Searching among crystals that contain oxygen for a wanted band gap

The goal is to find which of 12 crystals that contain oxygen has a band gap of 2.25 eV, within 0.20 eV. The band gap is calculated with PBEsol in VASP, one candidate at a time.

For each candidate, the formation energy is already known from earlier work. The table shows these values.

<table>
<tr><th>candidate</th><th>structure</th><th>formation energy (eV/atom)</th></tr>
<tr><td>KGdRu2O6</td><td>P4/mmm</td><td>-1.763</td></tr>
<tr><td>Li2FeSiO4</td><td>I-42m</td><td>-2.159</td></tr>
<tr><td>VInO4</td><td>C2/m</td><td>-2.100</td></tr>
<tr><td>MgAl4SnO8</td><td>C2/m</td><td>-2.510</td></tr>
<tr><td>Li8TiO6</td><td>R-3</td><td>-2.225</td></tr>
<tr><td>ZrHf2SiO8</td><td>I-4m2</td><td>-3.270</td></tr>
<tr><td>Zr3HfO8</td><td>Pm-3m</td><td>-3.546</td></tr>
<tr><td>KLaRu2O6</td><td>Amm2</td><td>-1.776</td></tr>
<tr><td>BaBiAsO6</td><td>P312</td><td>-1.655</td></tr>
<tr><td>Ba3TiAl2O8</td><td>Cm</td><td>-2.920</td></tr>
<tr><td>Mg4OF6</td><td>P4_2/nmc</td><td>-3.354</td></tr>
<tr><td>LaMgInO4</td><td>I4mm</td><td>-2.405</td></tr>
</table>

We use a trend to guide the search. For crystals that contain oxygen, earlier results link a higher formation energy to a smaller band gap in most cases. I started with KGdRu2O6. The calculation gives 0.00 eV. Since the value is too low, the search moves to a lower formation energy. The next candidate is MgAl4SnO8, with -2.510 eV/atom. It gives 0.48 eV. This is too low. The next choice is ZrHf2SiO8, which has a lower formation energy of -3.270 eV/atom. Its result is 4.09 eV. The last two results define a straight line. On this line, the target lies at a formation energy of about -2.883 eV/atom. The next candidate is Ba3TiAl2O8, with -2.920 eV/atom. It gives 2.30 eV. Ba3TiAl2O8 gives 2.30 eV, which is close enough to 2.25 eV. The whole search used four runs.